At which biaxial strain in the (11-20) plane does the in-plane stress of Cu (hcp) reach -5.6 GPa, within 0.6 GPa? Calculations with PBEsol in VASP 6.6.1 answer this. Values are available at -2.4, -1.2, +1.2 and +2.4 %. Other settings have no entries.

We start at +2.4 %. This gives 5.5 GPa.

The current value is too high. The next setting is +1.2 %, because more stretching needs more tensile stress. The result is 3.1 GPa.

A straight line through the last two runs reaches the target at about -3.1 %. The nearest available setting is -2.4 %. It gives -6.0 GPa.

This is within the tolerance. The search ends here.